Calculations with PBEsol in VASP were used to find the biaxial strain in the (001) plane that brings the volume per atom of Sr2NbRuO6 (I4/m) to 12.361 Å³ within 0.030 Å³. The computed settings are restricted to -1.6, -0.8, 0, +0.8 and +1.6 %.

The search starts at +1.6 %, with a result of 12.630 Å³. The value obtained so far is too high, and stretching a crystal usually gives it more volume. The search therefore moved to +0.8 %, where the result is 12.492 Å³. Drawing a straight line through the last two points places the target at about +0.04 %. The run at 0 %, the nearest available setting, gives 12.360 Å³. The result agrees with the target of 12.361 Å³ within the tolerance, so no further runs were made.